We searched for the pressure at which the mean nearest-neighbour distance of Ba2TeO (P3m1) equals 2.743 Å to within 0.005 Å. All runs used SevenNet-0 as implemented in SevenNet. Only the settings 0, 1.5, 3 and 4.5 GPa can be computed.

The initial run at 1.5 GPa resulted in 2.785 Å.
So far the result is too high. It is known that pressure usually brings the atoms closer together. The search therefore moves to 3 GPa. There the value is 2.753 Å.
The last change moved toward the target but fell short. A run further on, at 4.5 GPa, gave 2.727 Å.
No available setting meets the tolerance. The results for 3 GPa and 4.5 GPa, two adjacent settings, lie on either side of 2.743 Å. The better of these is 3 GPa, giving 2.753 Å. Interpolating linearly between them, the target would be reached at about 3.6 GPa.

The runs described in this section are listed below in the order of execution.

```json
[
  {"pressure (GPa)": 1.5, "mean nearest-neighbour distance (Å)": 2.785},
  {"pressure (GPa)": 3, "mean nearest-neighbour distance (Å)": 2.753},
  {"pressure (GPa)": 4.5, "mean nearest-neighbour distance (Å)": 2.727}
]
```